Which of 12 crystals of three elements has an effective hole mass of 1.018 mₑ, within 0.100 mₑ? Each candidate is calculated in turn. The calculations use AM05 in VASP 6.6.1. Relaxation of the structures was done first, with r2SCAN. Earlier calculations supply the minimum direct gap. The table gives it for every candidate.

\begin{tabular}{lr}
\hline
candidate & minimum direct gap (eV) \\
\hline
HfSnS4 (Imma) & 0.40 \\
CaSeO4 (I4\_1/a) & 3.68 \\
GaAlN2 (Cm) & 2.99 \\
NaCu7O4 (C2/m) & 0.84 \\
K3SbS4 (I-43m) & 2.34 \\
YTaO4 (P2\_1/c) & 2.72 \\
Rb3W2Cl9 (P6\_3/mmc) & 1.25 \\
Si8Ge7C (C2) & 0.37 \\
AlIn5P6 (Cm) & 0.92 \\
Ag2SiTe3 (Cmc2\_1) & 0.54 \\
Al3AsP2 (P-4m2) & 1.42 \\
Li3SbS4 (I-43m) & 1.89 \\
\hline
\end{tabular}

Among crystals of three elements, a larger minimum direct gap mostly goes with a larger effective hole mass. Earlier results show this. The choice of candidate follows from it.

A first calculation for YTaO4 gives 3.512 mₑ.

This lies above the target. The search moves to a smaller minimum direct gap. The candidate is Rb3W2Cl9 (1.25 eV), and it gives 1.748 mₑ.

Linear estimate: the target lies at a minimum direct gap of about 0.64 eV. Among those left, Ag2SiTe3 is closest, with 0.54 eV. It gives 0.500 mₑ.

Drawn straight through the last two results, the line meets the target near 0.83 eV in minimum direct gap. NaCu7O4 comes nearest of the rest, at 0.84 eV. The value is 1.043 mₑ.

This is the crystal sought. The search is complete.